# Selecting one of the crystals of four elements by maximum zone-centre phonon frequency without LO shift

I looked among 10 crystals of four elements for a maximum zone-centre phonon frequency without LO shift of 320 cm⁻¹, within 20 cm⁻¹. The maximum zone-centre phonon frequency without LO shift was calculated for one candidate after another, with MACE-MPA-0 in MACE 0.3.16. The following table shows, for every candidate, the mean nearest-neighbour distance known from earlier calculations.

```
candidate,structure,mean nearest-neighbour distance (Å)
Ba2TiPbO6,Fm-3m,2.20
Al7Rh3WMo,P312,2.63
ZrZn4Sb2P2,P4/mmm,2.55
Al3NiRhIr,P3m1,2.55
Ti4FeCoIr2,R-3m,2.63
Lu2TaN3O,Immm,2.04
ScAlBi2O6,Imm2,2.06
SrZr2PbO6,I-42m,2.23
La2Y2Sc2O9,P3m1,2.25
ZrNbGeO6,P3m1,2.04
```

For crystals of four elements, earlier results indicate that a larger mean nearest-neighbour distance mostly goes with a smaller value of maximum zone-centre phonon frequency without LO shift, and I chose the candidates with this in mind.

1. The first candidate is Lu2TaN3O, and its maximum zone-centre phonon frequency without LO shift comes out as 839 cm⁻¹.
2. The result lies above the target, so the next candidate was Al7Rh3WMo, with a larger mean nearest-neighbour distance of 2.63 Å. Its result is 295 cm⁻¹.
3. The result lies below the target, so the next candidate was ZrZn4Sb2P2, with a smaller mean nearest-neighbour distance of 2.55 Å. Its result is 326 cm⁻¹.

This is the crystal sought, with a value that matches 320 cm⁻¹ within the tolerance.